Finding a crystal with the right effective electron mass among crystals of three elements

We want to find, among 10 crystals of three elements, a crystal with an effective electron mass of 0.43 mₑ, allowing 0.03 mₑ either way. The effective electron mass is calculated for one candidate after another with PBEsol+U in VASP. Before these calculations, the crystal structures had been relaxed with a different method, PBEsol.

The following table collects the band gap of each candidate from earlier calculations.

```
candidate,structure,band gap (eV)
TaCuO3,R-3c,1.2
MgTiO3,Imma,2.5
MgCoO2,Pmn2_1,1.2
SrTiO3,cubic perovskite,2.4
Cu4I3Br,P-43m,1.7
TiHgO3,Imma,1.3
NiWO4,P2/c,2.4
Cu2AuCl3,Cmc2_1,0.7
NaCrO2,C2/m,2.7
Sc3NO3,R-3m,1.8
```

Earlier results tell us something helpful about crystals of three elements: those with a larger band gap mostly have a larger effective electron mass. We let this guide the search.

To begin, we take MgTiO3, which gives 0.94 mₑ.

Too high. The next candidate should have a smaller band gap, so we take TiHgO3, at 1.3 eV, and get 0.41 mₑ.

This crystal matches the target closely enough, and the search is complete.